# HfSe2 (CdI2 type): choosing the number of layers to reach a target electron affinity

Using LDA in SIESTA 5.4.2, we look for the number of layers at which the electron affinity of HfSe2 (CdI2 type) equals 5.27 eV to within 0.01 eV. Structural relaxation was done beforehand with PBE+D3(BJ). Keep in mind that calculations can be run only at 1, 2, 3 and 4 layers, so the answer has to be one of these settings.

A first run at 2 layers yields 5.32 eV. This is too high, and one run does not tell us which way to go, so a second run is made at 4 layers. It gives 5.37 eV. We reverse direction and run at 1 layer, which gives 5.27 eV. Since this is within the tolerance, we stop here.